## Searching silver-doped crystals for a wanted value of substitution energy

The exercise asked which of 13 silver-doped crystals had a substitution energy of 2.3 eV, within 0.1 eV. The substitution energy was calculated with PBEsol in VASP 6.6.1, one candidate at a time. From earlier calculations, the distance to the site's neighbours was available for all candidates, as shown here.

| candidate | crystal structure | defect | mean distance to neighbours (Å) |
|---|---|---|---|
| PdSi | Pnma | Ag-doped, cell of 32 atoms | 2.695 |
| Mg4H7F | Amm2 | Ag-doped, cell of 24 atoms | 1.926 |
| MgO | rock salt | Ag-doped, cell of 32 atoms | 2.234 |
| Li3NbS4 | P-43m | Ag-doped, cell of 32 atoms | 2.533 |
| TiAl3Cu | P3m1 | Ag-doped, cell of 30 atoms | 2.735 |
| CaMgNi4 | F-43m | Ag-doped, cell of 24 atoms | 2.890 |
| MgAuPd6 | P4/mmm | Ag-doped, cell of 32 atoms | 2.794 |
| ZnS | R3m | Ag-doped, cell of 32 atoms | 2.436 |
| NbAl2Ru | I-4m2 | Ag-doped, cell of 32 atoms | 2.811 |
| Zn6TeSeS4 | R3 | Ag-doped, cell of 24 atoms | 2.532 |
| NiPtSi2 | P4mm | Ag-doped, cell of 32 atoms | 2.567 |
| PtRu | P4/mmm | Ag-doped, −1.6% biaxial strain in the (001) plane, cell of 32 atoms | 2.750 |
| Ti2VPt | Heusler | Ag-doped, cell of 32 atoms | 2.718 |

The choice was guided by earlier results for silver-doped crystals: among them, a larger distance to the site's neighbours mostly came with a lower substitution energy.

Starting with Ag-doped PdSi, we found a substitution energy of 2.0 eV. Since the value was below the target, the search moved to a smaller distance to the site's neighbours with Ag-doped NiPtSi2, at 2.567 Å, which gave 2.3 eV. The value was close enough to 2.3 eV, and the search stopped with this crystal.